**Finding the biaxial strain in the (001) plane that gives MgZn2Cd2Te5 (Imm2) a chosen strain normal to the plane**

Calculations with PET-OMAD-S, run in UPET 0.3.1, can tell us at which biaxial strain in the (001) plane the strain normal to the plane of MgZn2Cd2Te5 (Imm2) comes to 2.32 %, within a tolerance of 0.20 %. The calculations can only be carried out at a fixed set of settings, namely -2, -1, +1 and +2 %.

The first run, at +1 %, gives -1.24 %. With the current result too low, physics offers a clear hint: a crystal that is stretched in a plane usually gets thinner across it. Following that hint, the search moves to -1 %, which gives 1.23 %.

Drawing a straight line through the two most recent results points to about -1.9 %. We take the closest setting, -2 %, and get 2.45 %. With this, the target of 2.32 % is met within the tolerance, and no further runs are needed.

Here are the same runs again, set out in a table in the sequence in which they were done.

```
strain (%),normal strain (%)
1,-1.24
-1,1.23
-2,2.45
```